## Value of the pressure for a chosen lattice parameter b in TaNbO5 (Immm)

The task is to find the pressure at which TaNbO5 (Immm) has a lattice parameter b of 7.747 Å, within 0.002 Å, using MACE-MPA-0 in MACE 0.3.16. Calculations are available only at the following settings: 0, 1.5, 3 and 4.5 GPa.

The search begins at 1.5 GPa, with a result of 7.777 Å. The result is too high, and because pressure usually shortens the lattice parameters, the next setting is 3 GPa. It yields 7.762 Å. A straight line through the last two runs reaches the target at about 4.5 GPa. The nearest available setting, 4.5 GPa, gives 7.748 Å. This is within the tolerance, which ends the search after three runs.